The question is which of 9 films with (11-20) faces that contain oxygen has an electron affinity of 0.88 eV, within 0.09 eV. To answer it, the electron affinity is calculated with r2SCAN+D3(BJ) in the unnamed code, one candidate after the other.

The band gap of each candidate is known from earlier calculations and is listed below.

```
candidate         crystal structure    film  band gap (eV)
KClO3(11-20)                    R3m   8.6 Å            5.8
InBiO3(11-20)                   R3c  11.7 Å            2.7
LiTaO3(11-20)                   R3c   7.7 Å            3.6
ScInCu2O4(11-20)              P-3m1   4.9 Å            0.7
InGaZnO4(11-20)                 R3m   8.2 Å            1.9
Y2ScAlO6(11-20)               P-6m2   3.5 Å            4.1
CuScO2(11-20)              P6_3/mmc   6.5 Å            2.5
ScInCdO4(11-20)                 R3m   8.5 Å            2.0
ZnAlInO4(11-20)                 R3m   6.6 Å            2.4
```

Within films with (11-20) faces that contain oxygen, those with a larger band gap have mostly shown a smaller electron affinity in earlier results, and this guides the search.

The first candidate is ZnAlInO4(11-20), and its electron affinity comes out as 4.07 eV. Since the value is too high, we turn to KClO3(11-20), with a larger band gap of 5.8 eV. The result is 0.90 eV. The search is complete. The 0.90 eV found for KClO3(11-20) lies within the tolerance.